At which biaxial strain in the (111) plane does the volume per atom of ZrCu (CsCl type) come to 17.2 Å³, within 0.1 Å³? This question is addressed by PBEsol calculations performed with CP2K 2026.2. The settings considered here are limited to -1.5, 0, +1.5 and +3 %.

The search begins at 0 %, where the value is 16.9 Å³.

The present value is too low. Because stretching a crystal usually gives it more volume, the appropriate next setting is +3 %, and this yields 17.5 Å³.

From a linear estimate through the last two points, the target should lie at roughly +1.5 %. At +1.5 %, the closest available setting, we obtain 17.2 Å³.

This value meets the target within the tolerance, and no further calculations are required.